For ZrHf2Se3S3 (single layer), which strain along a shortest lattice vector under uniaxial stress brings the ionisation energy to 5.741 eV, within 0.008 eV? We calculate it with PBE, using GPAW with local orbitals. Before these calculations, the structures had been relaxed with PBEsol. The settings we can actually compute are 0, +0.5, +1 and +2 %, and no others.

The first calculation is at 0 %, and it gives 5.677 eV. The first run used a setting at the end of the range. Its result was too low. Only settings on one side remain. The next run uses +1 %. It gives 5.756 eV. With the target between 0 % and +1 %, we pick +0.5 % in the middle range and get 5.718 eV. So the search ends without a match. +0.5 % and +1 % are adjacent settings that bracket 5.741 eV, but neither is close enough. Of the two, +1 % is closer, giving 5.756 eV. A linear estimate puts the crossing at about +0.80 %.